## Solution: the share of As replaced by Sb needed for a given mean nearest-neighbour distance of Be2SiSnAs4 (I-4)

We look for the share of As replaced by Sb that brings the mean nearest-neighbour distance of Be2SiSnAs4 (I-4) to 2.36 Å, allowing a deviation of 0.01 Å. Each run uses PBEsol in VASP. Calculations can only be carried out at the following settings: 0, 25, 50, 75 and 100 %.

The first run, at 0 %, gives 2.31 Å.

Next comes 50 %, which gives 2.36 Å. It is chosen because the first run, made at the extreme setting, gave a value that was too low, so only settings on the opposite side are left to try. The search is therefore complete after two runs, with the result within the tolerance.